To see where the volume per atom of SiGe (Amm2) comes to 22.010 Å³ within 0.060 Å³, I varied the biaxial strain in the (100) plane and calculated each case with Tersoff in LAMMPS. Runs are possible only at -1.2, 0, +1.2 and +2.4 %.

I started at 0 % and got 21.277 Å³. The value so far was too low. Since stretching a crystal usually gives it more volume, I knew which side to go to, and the next run at +1.2 % gave 21.656 Å³. The last two runs, joined by a straight line, point to about +2.3 %. I went with +2.4 %, the closest I could do, which gave 22.034 Å³. This meets the target of 22.010 Å³ within the tolerance, and I ended the search after three runs.